For BaSrZr2S6 (P-6m2), the lattice parameter c is to be brought to 6.06 Å, within 0.01 Å, by choice of pressure. Each run is a calculation with PBEsol in GPAW. Admissible settings: 0, 0.5, 1 and 2 GPa. No intermediate values can be computed.

The search begins at 0.5 GPa, where the value is 6.11 Å.

The current result is too high. It is known that pressure usually shortens the lattice parameters. The search therefore moves to 2 GPa, which yields 6.06 Å. The result lies within the tolerance, and the search stops here, after two runs.